The biaxial strain in the (001) plane at which FeNiPd2 (P4/mmm) reaches a target volume per atom

I looked for the biaxial strain in the (001) plane at which the volume per atom of FeNiPd2 (P4/mmm) reaches 13.315 Å³, within 0.020 Å³, by calculating it with r2SCAN in the unnamed plane-wave code. Only -1, 0, +1 and +2 % can be used as settings.

A first run at +2 % results in 13.446 Å³.

I found the value to be too high. As stretching a crystal usually gives it more volume, the next setting to try was 0 %, and it gave 13.274 Å³.

Since the results at 0 % and +2 % bracket the target, the next run was at +1 %, between the two. It yields 13.363 Å³.

Since the target of 13.315 Å³ lies between the results of the adjacent settings 0 % and +1 %, and neither is within the tolerance, the search stops here without a match. I take 0 % as the closest setting (13.274 Å³). A linear estimate puts the target at about +0.5 %.